The task is to find, among 9 films with (11-20) faces, one whose electron affinity equals 1.27 eV within 0.09 eV. Each candidate is calculated in turn with the unnamed code at the HSE06 level. The geometries used here had been relaxed with PBEsol.

The table below lists the candidates together with their band gap, as obtained in earlier calculations.

| candidate | crystal structure | film | band gap (eV) |
|---|---|---|---|
| Zr2AuIrSn2(11-20) | R3m | 9.0 Å | 0.2 |
| ScZnInO4(11-20) | R3m | 8.5 Å | 3.4 |
| MgZnBeP2(11-20) | – | 8 Å, Be at the surface | 1.9 |
| CdHgTeS(11-20) | R3m | 4.4 Å | 2.4 |
| Sc2O3(11-20) | P-3m1 | 10.1 Å | 4.4 |
| MgZn4Se4S(11-20) | R3m | 4.0 Å | 3.5 |
| GaIn2As3(11-20) | P3m1 | 8.4 Å | 1.6 |
| B2PN(11-20) | P3m1 | 8.6 Å | 1.6 |
| Gd2O3(11-20) | P-3m1 | 7.4 Å | 3.7 |

For films with (11-20) faces, a smaller electron affinity has mostly been found together with a larger band gap in earlier results, and candidates are chosen on this basis.

The search is begun with MgZn4Se4S(11-20), for which 3.00 eV is obtained.

Too high a value calls for a larger band gap, and Sc2O3(11-20), with 4.4 eV, is calculated next, yielding 1.35 eV.

The target, 1.27 eV, is met by this crystal, which is therefore the one sought.